We want the strain along [0001] under uniaxial stress at which the mean nearest-neighbour distance of Ti2GeC (P6_3/mmc) comes to 2.265 Å, give or take 0.001 Å. Calculations with PBEsol in the unnamed plane-wave code should tell us. We can run the calculations at -1.5, -0.75, 0, +0.75 and +1.5 % and at no other settings.

Starting point: -0.75 %, which gives 2.255 Å. So far the result is too low. We know that stretching a crystal usually moves its atoms apart, so that points to +0.75 % as the next setting. It gives 2.262 Å. The straight line through the two most recent runs hits the target around +1.39 %. At +1.5 %, the nearest available setting, we get 2.265 Å. Good enough: it is inside the tolerance band around 2.265 Å, so no further runs are needed.

All of the runs mentioned so far are summarised below, in the sequence in which they were made.

| strain (%) | mean nearest-neighbour distance (Å) |
|---|---|
| -0.75 | 2.255 |
| 0.75 | 2.262 |
| 1.5 | 2.265 |